## A hunt through crystals of two elements for a given shear modulus

We have 12 crystals of two elements and want one with a shear modulus of 41.5 GPa, give or take 6.0 GPa. Each candidate gets its own RPBE calculation in SIESTA. The table below shows the formation energy of every candidate, taken from earlier calculations.

```
candidate    structure  formation energy (eV/atom)
MgCd3            P-6m2                     -0.0336
MgPb3            P-6m2                     -0.0056
HfN          rock salt                     -1.7354
FeCo         CsCl type                     -0.1092
HfN          NiAs type                     -1.3964
SiC        zinc blende                     -0.2318
AlSb          wurtzite                     -0.2113
GaAs         rock salt                     -0.0309
Al2O3             R-3c                     -2.8189
GaAs       zinc blende                     -0.3847
HfN           wurtzite                     -1.3291
AgAu            P4/mmm                     -0.0588
```

Earlier data on crystals of two elements suggest that the formation energy and the shear modulus move apart: a higher formation energy mostly comes with a lower shear modulus. The choice of candidates follows this. The first candidate is MgPb3, and its shear modulus comes out at 6.8 GPa. The result falls short. The next candidate, GaAs (zinc blende), has a lower formation energy of -0.3847 eV/atom and yields 40.5 GPa. The result meets the target of 41.5 GPa, so this crystal is the answer.